I wanted to find the biaxial strain in the (0001) plane at which TiHgB2O6 (R-3) has a volume per atom of 10.35 Å³, give or take 0.01 Å³, and used PBEsol in GPAW 26.7.0 to get there. Runs are only possible at -1.5, -0.75, 0, +0.75 and +1.5 %, so I'll stick to those.

I started at 0 % and got 10.39 Å³. At this point the value is too high. Since stretching a crystal usually gives it more volume, I moved to −1.5 %, which gave 10.31 Å³. The straight line through the last two results hits the target around −0.75 %. The closest setting is −0.75 %, and that gives 10.35 Å³. Since this is within the tolerance, I ended the search here.